### Pressure at which BaCaW2O8 (I-4) attains the wanted band gap

For BaCaW2O8 (I-4), the pressure giving a band gap of 4.231 eV within 0.020 eV is located with PBEsol calculations in the unnamed plane-wave code. Calculations can be carried out only at 0, 5, 10 and 15 GPa.

Starting at 10 GPa, the result is 4.054 eV. Too low. A second run at 5 GPa is needed to establish the direction and gives 4.166 eV.

A linear estimate from the last two runs puts the target near 2.1 GPa. At 0 GPa, the closest setting available, 4.243 eV is obtained. With this, 4.231 eV is matched within the tolerance after three runs, and the search is closed.